### Matching a wanted volume per atom within crystals that contain strontium

The task is to find which of 9 crystals that contain strontium reaches a volume per atom of 17.654 Å³ ±0.200 Å³. Candidates are run one by one with r2SCAN in the unnamed plane-wave code. The mean atomic mass is already known for each candidate:

| candidate | structure | mean atomic mass (u) |
|---|---|---|
| BaSr2Hf3O9 | P-3m1 | 66 |
| SrCaHf2O6 | Cmmm | 58 |
| Sr2CaMgCu4P4 | C2/m | 51 |
| SrGeO3 | cubic perovskite | 42 |
| BaSrTi2O6 | P4mm | 42 |
| Sr2ZrNbO6 | I4/m | 46 |
| Sr3Bi2O8 | R-3m | 62 |
| SrCl2 | fluorite | 53 |
| SrNi2O3 | Cmmm | 42 |

Going by past results for crystals that contain strontium, those with a higher mean atomic mass mostly show a larger volume per atom, and the candidate is chosen accordingly. First up: Sr2ZrNbO6, giving 13.512 Å³. As the value fell short of the target, SrCl2, whose mean atomic mass is higher at 53 u, was calculated next and gave 28.516 Å³. Above the target. A lower mean atomic mass is tried with Sr2CaMgCu4P4 (51 u), which gives 18.698 Å³. Result: nothing found. To reach 17.654 Å³, the crystal would need a mean atomic mass in the range 46 u to 51 u, judging by the runs so far and the search rule. None of the candidates not yet tried lies there. The closest was Sr2CaMgCu4P4, with 18.698 Å³.